Using PBEsol in VASP 6.6.1, we search for the biaxial strain in the (10-10) plane at which the mean nearest-neighbour distance of MgCdSn2O6 (R3) equals 2.0648 Å to within 0.0006 Å. The calculations, however, can be carried out only at -0.75, 0, +0.75 and +1.5 %, so any answer has to come from among these settings.

At +0.75 %, the first calculation gives a value of 2.0744 Å. We know that stretching a crystal usually moves its atoms apart. With the current value too high, this points us toward -0.75 %, and the run there gives 2.0649 Å. That falls within the tolerance, so no further runs are needed, and the search is complete after two runs.